# Determination of the biaxial strain in the (10-10) plane required for a target volume per atom in La5AgPb3 (P6_3/mcm)

For La5AgPb3 (P6_3/mcm), the biaxial strain in the (10-10) plane required to bring the volume per atom to 33.576 Å³, within 0.040 Å³, was established by a series of MACE-MPA-0 calculations with MACE. The search is limited to the values 0, +0.8, +1.6 and +2.4 %, at which calculations can be performed.

The search was started at 0 %, where 32.689 Å³ was found. The value obtained so far was too low. Since stretching a crystal usually gives it more volume, the search moved to +0.8 %, which gave 32.978 Å³. Linear estimation from the last two runs gives approximately +2.46 %. The calculation was therefore performed at +2.4 %, the nearest setting available, and gave 33.566 Å³. The target of 33.576 Å³ is thus met within the tolerance, and the search was concluded after three runs.